## Finding a crystal with a set minimum direct gap among crystals that contain iodine

To find which of 11 crystals that contain iodine reaches a minimum direct gap of 3.643 eV within 0.070 eV, we ran HSE06 calculations in VASP 6.6.1, one candidate at a time. We did not relax the structures again. They had been relaxed earlier with r2SCAN+D3(BJ).

For each candidate, the mean atomic mass was known beforehand:

| candidate | structure | mean atomic mass (u) |
|---|---|---|
| Tl2Pt4Bi3I3 | Cm | 183.06 |
| CuI | zinc blende | 95.22 |
| ZrI4 | P-43m | 119.76 |
| CuI | P-3m1 | 95.22 |
| SbAsI3Cl3 | P3 | 85.47 |
| ZrTiI8 | C2 | 115.43 |
| CdI2 | P4_2/nmc | 122.07 |
| GeI4 | P-43m | 116.05 |
| SiI4 | P-43m | 107.14 |
| MgI2 | P4_2/nmc | 92.70 |
| SnI4 | P-43m | 125.26 |

The choice followed earlier results for crystals that contain iodine, in which a higher mean atomic mass was mostly accompanied by a smaller minimum direct gap.

A first calculation for SiI4 gave 2.903 eV.

The result fell short of the target, so we went to SbAsI3Cl3, whose mean atomic mass of 85.47 u is lower. It gave 3.648 eV.

The target was met by SbAsI3Cl3 at 3.648 eV.